Goal: find the pressure that gives SrTi2PbO6 (P4/mmm) a lattice parameter c of 3.8884 Å, to within 0.0060 Å. Method: PBE in VASP. Only 0, 5, 10 and 20 GPa can be used as settings.

We start at 5 GPa. The result is 3.9211 Å. So far the value is too high. Physics helps here: pressure usually shortens the lattice parameters. The next run therefore uses 20 GPa and gives 3.8335 Å.

The last two runs define a straight line. It meets the target at roughly 10.6 GPa. At 10 GPa, the nearest setting, we get 3.8889 Å. That is close enough to 3.8884 Å. We stop here.